# Locating the strain along [110] under uniaxial stress at which Ca3SbN (Pm-3m) reaches a set uniaxial stress

At which strain along [110] under uniaxial stress does the uniaxial stress of Ca3SbN (Pm-3m) reach 1.941 GPa, within 0.200 GPa? We answer this with PBEsol calculations in ABINIT 10.8.3. Only the settings -2, -1, +1 and +2 % can be computed, and the search is restricted to them.

Starting from −1 %, the calculation returns −1.273 GPa. The value so far is too low. Since more stretching needs more tensile stress, the next run moves to +2 %. It gives 2.363 GPa. Since the target falls between the values at −1 % and +2 %, the next run is at +1 %. The result is 1.211 GPa. The search ends without a match. Settings +1 % and +2 % are neighbours, and their results enclose 1.941 GPa, yet both fall outside the tolerance. Closest is +2 % at 2.363 GPa. Linear interpolation puts the target near +1.6 %.

The runs from this report are summarised below in the order they were made.

```
strain (%)  uniaxial stress (GPa)
−1                         −1.273
2                           2.363
1                           1.211
```